# Setting the biaxial strain in the (0001) plane to obtain a target minimum direct gap for SnS2 (CdI2 type)

Our question concerns SnS2 (CdI2 type): what biaxial strain in the (0001) plane brings its minimum direct gap to 2.65 eV, give or take 0.01 eV? To find out, we run G0W0@LDA calculations in ABINIT. All calculations start from structures that were relaxed with PBE+D3(BJ) in a previous step. The set of possible settings is fixed: runs can be made at -1.6, -0.8, 0, +0.8 and +1.6 %, but not at any other value.

As a starting point we take 0 %, and the result is 2.54 eV. The value lies below the target. Since one run does not show the direction, we try −1.6 % next, which gives 2.67 eV.

One of the runs at −1.6 % and 0 % is above the target and the other below, so we choose −0.8 % between them. The result is 2.65 eV. Since the value now falls within the tolerance, no further runs are needed, and the search finishes after three runs.